The minimum direct gap of Ga2TeSe (P3m1) depends on the number of layers, and the task is to find the setting at which it equals 1.234 eV within 0.030 eV. All calculations use revPBE+D3(BJ) in SIESTA 5.4.2. Before these calculations, the structures were relaxed with a different method, PBE+D3(BJ). It should be kept in mind that the runs are restricted to the settings 1, 2, 3 and 4 layers.

As a starting point, a run at 3 layers yields 0.986 eV. With the value below the target and only one run available, it is not clear in which direction to proceed, so the setting is tried at 1 layer as well. This gives 1.503 eV.

The target is enclosed by the runs at 1 layer and 3 layers. A calculation at 2 layers, which lies between them, gives 1.219 eV. This result lies close enough to the target, so no further runs are needed.